### Searching crystals with the rock-salt structure for a wanted longitudinal speed of sound

To find a longitudinal speed of sound of 2.872 km/s within 0.090 km/s among 11 crystals with the rock-salt structure, we calculated the candidates one at a time with SevenNet-0 in SevenNet.

From earlier calculations, the candidates have the following values of volume per atom:

| candidate | volume per atom (Å³) |
|---|---|
| PbTe | 35.407 |
| GaAs | 19.216 |
| TiN | 9.617 |
| GeTe | 27.111 |
| MgSe | 20.942 |
| ZrGe | 20.878 |
| RbCl | 37.808 |
| PbS | 27.141 |
| SnSe | 27.800 |
| SmS | 22.768 |
| LaS | 25.373 |

The choice is guided by earlier results for crystals with the rock-salt structure, where the longitudinal speed of sound is mostly lower when the volume per atom is larger.

1. The first candidate is GeTe, with a longitudinal speed of sound of 4.183 km/s.
2. Since that is too high, we pick PbTe, whose volume per atom is larger at 35.407 Å³. Its result is 2.902 km/s.

That matches the target of 2.872 km/s, so the search ends here.